Volume per atom of Mg2ZnCd4S7 (R-3m) as a function of biaxial strain in the (0001) plane

Calculations with PET-OMAD-S in UPET were used to find the biaxial strain in the (0001) plane giving Mg2ZnCd4S7 (R-3m) a volume per atom of 18.702 Å³, within 0.040 Å³. No runs were possible between or beyond the listed settings, which were -2, -1, 0, +1 and +2 %.

The first run, at 0 %, gave 18.493 Å³. The next setting, +2 %, was chosen on the side indicated by the fact that stretching a crystal usually gives it more volume, as the value so far was too low. It gave 18.931 Å³.

A linear estimate from the last two runs put the target at about +1.0 %. The run was made at +1 %, the nearest available, and gave 18.712 Å³. The value lay within the tolerance, which ended the search.